Targeting a given lattice parameter b within crystals of space group P2/m that contain tellurium

The search covers 10 crystals of space group P2/m that contain tellurium, with the aim of finding a lattice parameter b of 3.9342 Å (tolerance 0.0200 Å). Candidates were calculated one after another with PET-OMAD-S in UPET 0.3.1.

Known values of the mean atomic mass for the candidates are as follows.

| candidate | mean atomic mass (u) |
|---|---|
| Ge3TeSe2 | 83.91 |
| Cd6Te5Se | 115.95 |
| MgInTe2I | 104.25 |
| Li2ScTaTe4 | 93.77 |
| Pb3TeSe2 | 151.19 |
| MgScTe2I | 90.27 |
| MgGaTe2I | 95.23 |
| TiZnTe4 | 103.94 |
| Sn3TeSe2 | 106.95 |
| Pb6Te5Se | 163.35 |

Among crystals of space group P2/m that contain tellurium, a higher mean atomic mass has mostly gone with a larger lattice parameter b in earlier results, and the selection was made accordingly. Starting with Pb6Te5Se, the lattice parameter b comes out as 4.5154 Å. Since the value exceeds the target, Li2ScTaTe4 was taken next because of its lower mean atomic mass of 93.77 u. The result is 3.9357 Å. The result matches the target of 3.9342 Å within the tolerance, so this is the crystal sought.